The aim was to identify the biaxial strain in the (001) plane at which Al3In2As5 (C2) has an in-plane stress of -1.1 GPa, within 0.2 GPa. To this end, SevenNet-l3i5+D3(BJ) calculations were carried out with SevenNet. Runs can be performed only at the settings -2, -1, +1 and +2 %, and no intermediate values are accessible.

The first calculation, performed at +1 %, yielded 0.9 GPa. The value obtained so far was too high. Since more stretching needs more tensile stress, the search moved to -2 %, which gave -1.9 GPa. A linear estimate based on the last two results places the target near -1.1 %. The closest available setting is -1 %, at which -1.0 GPa was obtained. With this value, the target is reproduced within the tolerance, and the search was terminated.

A complete list of the runs, given in the order of execution, is provided in the table below.

| strain (%) | in-plane stress (GPa) |
|---|---|
| 1 | 0.9 |
| -2 | -1.9 |
| -1 | -1.0 |